At which strain along [100] under uniaxial stress does the mean nearest-neighbour distance of KHf2BiO6 (Pmm2) reach 2.1330 Å, within 0.0010 Å? We answer this with PBEsol calculations in VASP. The calculations cover only the settings -1.5, 0, +1.5 and +3 %.

At +3 %, the starting point, the calculation yields 2.1465 Å.
So far the value is too high. Given that stretching a crystal usually moves its atoms apart, the search turns to +1.5 %, where the calculation yields 2.1414 Å.
A linear estimate from the last two runs places the target near -1.0 %. We run at -1.5 %, the closest available setting, and obtain 2.1303 Å.
With the target enclosed by the runs at -1.5 % and +1.5 %, we choose 0 % in between. It yields 2.1360 Å.
The target 2.1330 Å falls between the results for -1.5 % and 0 %, which neighbour each other among the settings. Since neither result lies within the tolerance, the search ends with -1.5 % as the closest setting, at 2.1303 Å. A straight line between the two results reaches the target near -0.8 %.